This section describes a search among 12 crystals of three elements for a longitudinal speed of sound of 4.5 km/s (tolerance 0.1 km/s). Candidates were calculated sequentially with SevenNet-0 in SevenNet 0.13.0. The table below gives the volume per atom of each candidate, taken from earlier calculations.

| candidate | structure | volume per atom (Å³) |
|---|---|---|
| IrRuO4 | Cmmm | 10.9 |
| YTlO3 | R32 | 15.0 |
| Ga4As3P | Amm2 | 22.9 |
| CsTlBr3 | cubic perovskite | 40.6 |
| Ta2NbN3 | P3 | 11.6 |
| TaRh6Mo | P-6m2 | 14.7 |
| MgHf2O5 | Cmcm | 13.5 |
| TaNbMo4 | F-43m | 17.4 |
| CaZn2O3 | P3m1 | 14.2 |
| Ca3GeN | Pm-3m | 22.6 |
| Hf3Ge3N8 | R3 | 13.7 |
| Hf5NbN6 | C2/m | 11.6 |

Previous results for crystals of three elements show a general tendency for the longitudinal speed of sound to be lower when the volume per atom is larger, and candidates were chosen with this in mind.

We began with Hf3Ge3N8, obtaining a longitudinal speed of sound of 5.3 km/s.

Being above the target, this result points to a larger volume per atom. Ca3GeN, with 22.6 Å³, was therefore calculated next and gives 5.9 km/s.

The result for Ca3GeN moved away from the target, contrary to the rule of thumb, so the volume per atom is evidently not the only factor. Since the result is too high, a candidate with a larger volume per atom was selected, namely CsTlBr3 (40.6 Å³), which gives 2.4 km/s.

Since the result is too low, a candidate with a smaller volume per atom was selected, namely Ga4As3P (22.9 Å³), which gives 4.6 km/s.

This is the crystal sought, identified after four runs.